# Search over pressure for a chosen Fermi velocity of Ta (bcc)

Target: a Fermi velocity of 6.391 ×10⁵ m/s for Ta (bcc), within 0.010 ×10⁵ m/s. Calculations with PBE in Elk 10.4.9 search over pressure. Structural relaxation used a different method, PBEsol. The search is limited to runs at 0, 2, 4, 6 and 8 GPa.

Starting at 0 GPa gives 6.118 ×10⁵ m/s. The first run used the extreme setting and gave a value that is too low, so only settings on one side remain. The next is 2 GPa, which gives 6.187 ×10⁵ m/s. A linear estimate from the last two runs puts the target near 7.9 GPa. The closest setting, 8 GPa, yields 6.385 ×10⁵ m/s. The result lies within tolerance, and the search is complete after three runs.

All runs, in the order made:

| pressure (GPa) | mean Fermi velocity (×10⁵ m/s) |
|---|---|
| 0 | 6.118 |
| 2 | 6.187 |
| 8 | 6.385 |